### Finding a crystal with a target shear modulus among crystals that contain germanium

The aim is to find which of 14 crystals that contain germanium has a shear modulus of 22.3 GPa within 4.0 GPa. Calculations with r2SCAN in the unnamed plane-wave code treat the candidates one after the other.

The table below gives the mean nearest-neighbour distance of every candidate from earlier calculations.

| candidate | structure | mean nearest-neighbour distance (Å) |
|---|---|---|
| LaSi2Ge2 | P-3m1 | 2.582 |
| Ge3N4 | P6_3/m | 1.834 |
| V2Mo2Si7Ge | Cm | 2.569 |
| GeSnPb4 | P3m1 | 2.848 |
| GeSn | P2_1 | 2.587 |
| LiPd2Ge | Heusler | 2.610 |
| LaCd2Ge2 | P-3m1 | 2.808 |
| ZrHfGe2O8 | I-4 | 1.832 |
| Ti3GeO8 | C2/m | 1.914 |
| Si3Ge4Sn | P-43m | 2.446 |
| HfTiSi2Ge2 | F222 | 2.630 |
| Ge3As4 | P-43m | 2.472 |
| Cs2GePbI6 | Fm-3m | 3.262 |
| SiGe7 | Pmn2_1 | 2.427 |

The choice of candidates follows a trend seen in earlier results for crystals that contain germanium. In these, a larger mean nearest-neighbour distance usually comes with a lower shear modulus. The first candidate is LiPd2Ge, whose shear modulus comes out at 30.2 GPa. To bring the value down, we move to HfTiSi2Ge2, which has a larger mean nearest-neighbour distance (2.630 Å). Its result is 101.3 GPa. Against expectation, the result for HfTiSi2Ge2 is further from the target, so the mean nearest-neighbour distance gives only partial guidance. We keep searching. To bring the value down, we move to Cs2GePbI6, which has a larger mean nearest-neighbour distance (3.262 Å). Its result is 9.8 GPa. Since the result is too low, the next candidate has a smaller mean nearest-neighbour distance. GeSnPb4 (2.848 Å) gives 14.5 GPa. This is too low, so we turn to a crystal with a smaller mean nearest-neighbour distance: LaCd2Ge2, with a mean nearest-neighbour distance of 2.808 Å, gives 24.6 GPa. This crystal is therefore the one we look for, and the search ends.